We search for the pressure at which the minimum direct gap of AlGa7N8 (Cm) reaches 2.826 eV within 0.010 eV, computing each run with r2SCAN in VASP 6.6.1. The setup permits runs at 0, 2, 4, 6 and 8 GPa. No intermediate or further settings enter the calculation.

At 0 GPa, the first calculation yields 2.559 eV.

With the first setting at the edge of the range and its value too low, the search has only one direction to go. It proceeds to 2 GPa, which gives 2.628 eV.

From a linear estimate through the last two points, the target lies at about 7.7 GPa. At the nearest setting, 8 GPa, we find 2.820 eV.

That meets the tolerance, so no further run is needed.